Screen of crystals of three elements by volume per atom

Using PBE+U in VASP 6.6.1, the volume per atom is calculated candidate by candidate until one of the 12 crystals of three elements comes within 0.3 Å³ of 13.3 Å³. The following table lists the known mean atomic mass of each candidate.

```json
[
  {"candidate": "Gd3SbO7", "structure": "Cmcm", "mean atomic mass (u)": 64.1},
  {"candidate": "GaCoO3", "structure": "Cmcm", "mean atomic mass (u)": 35.3},
  {"candidate": "Gd2ErZn9", "structure": "R-3m", "mean atomic mass (u)": 89.2},
  {"candidate": "GdNbO4", "structure": "C2/c", "mean atomic mass (u)": 52.4},
  {"candidate": "YVF7", "structure": "P2_1/m", "mean atomic mass (u)": 30.3},
  {"candidate": "Eu2OsRe3", "structure": "P6_3/mmc", "mean atomic mass (u)": 175.5},
  {"candidate": "GdNi9Si2", "structure": "I4_1/amd", "mean atomic mass (u)": 61.8},
  {"candidate": "Gd3Pt4Ge6", "structure": "P2_1/m", "mean atomic mass (u)": 129.8},
  {"candidate": "Eu3Ni6Au2", "structure": "Im-3m", "mean atomic mass (u)": 109.3},
  {"candidate": "EuCu9Sn4", "structure": "I4/mcm", "mean atomic mass (u)": 85.6},
  {"candidate": "Eu3Zn7Ir4", "structure": "Immm", "mean atomic mass (u)": 120.2},
  {"candidate": "K2Fe6O7", "structure": "Pnnm", "mean atomic mass (u)": 35.0}
]
```

Earlier results for crystals of three elements show that those with a higher mean atomic mass mostly have a larger volume per atom. This guides the choice of candidates.

Starting with Gd3SbO7, the calculation gives 14.1 Å³.

Since the value is above the target, a candidate with a lower mean atomic mass is chosen: GdNbO4, at 52.4 u. Its result is 13.2 Å³.

With this result, the search has found its crystal.